The aim is to find the share of Se replaced by S at which Fe2Se3 (R-3c) has a formation energy of −0.399 eV/atom, within 0.010 eV/atom. Each run is a PBEsol calculation in Quantum ESPRESSO 7.5. Runs are possible at 0, 33.3, 50, 83.3 and 100 % only.

A first calculation at 100 % yields −0.590 eV/atom. Because the first run sat at the edge of the range and its value was too low, the search can only move in one direction. 50 % is next and yields −0.442 eV/atom. A linear estimate from the last two runs puts the target near 35 %. The next run is at 33.3 %, the closest setting available, and gives −0.398 eV/atom. This matches the target within tolerance. Three runs in total.

For reference, the runs described so far, in the order they were made:

| share replaced (%) | formation energy (eV/atom) |
|---|---|
| 100 | −0.590 |
| 50 | −0.442 |
| 33.3 | −0.398 |